### Finding the biaxial strain in the (0001) plane that gives VAlO3 (R-3) a target maximum atomic spin moment

This workflow looks for the biaxial strain in the (0001) plane that brings the maximum atomic spin moment of VAlO3 (R-3) to 1.436 μB, with a tolerance of 0.007 μB. The calculations use PBEsol in Quantum ESPRESSO. No run can be made at settings other than -4.5, -3, -1.5 and 0 %.

A first run is made at 0 %. It gives 1.453 μB. With the first run at the edge of the available settings already too high, the search can only continue in one direction. It proceeds to −3 %, where the result is 0.703 μB. With the target between the values found at −3 % and 0 %, the search continues at −1.5 %, in between. The result is 1.436 μB. The search is complete after three runs, because this value is within the tolerance.